Volume per atom of GeSeS (P3m1) as a function of strain along [0001] under uniaxial stress

At which strain along [0001] under uniaxial stress does the volume per atom of GeSeS (P3m1) come to 20.64 Å³, within 0.01 Å³? Calculations with PBE+D3(BJ), performed in Quantum ESPRESSO, are used to answer this. Only the following settings can be evaluated: -1.5, -1, -0.5 and 0 %.

An initial run is made at 0 % and gives 20.78 Å³. With the result too high, the next setting is chosen on the side indicated by physics: stretching a crystal usually gives it more volume. The run at −1 % returns 20.64 Å³. The result is close enough to the target, and the search stops after two runs.